## The biaxial strain in the (0001) plane that gives GeO2 (P3_121) a chosen minimum optical phonon frequency

At what biaxial strain in the (0001) plane does the minimum optical phonon frequency of GeO2 (P3_121) come to 103.49 cm⁻¹, within a tolerance of 1.00 cm⁻¹? Calculations with PBEsol in the unnamed plane-wave code are used to find out. Calculations for this entry are available only at -3, -1.5, 0, +1.5 and +3 %.

Starting at 0 %, the calculation gives 114.32 cm⁻¹. The value lies above the target. With only one point it is unclear in which direction to move, so the next run is at −1.5 %. It gives 120.17 cm⁻¹. A straight line through the last two runs reaches the target at about +2.8 %. The nearest available setting is +3 %, which gives 103.75 cm⁻¹. This meets the target of 103.49 cm⁻¹ within the tolerance, and the search is complete.

The runs described above are listed in the table below in the order in which they were made.

```
strain (%)  min. optical phonon at Γ (cm⁻¹)
0                                    114.32
−1.5                                 120.17
3                                    103.75
```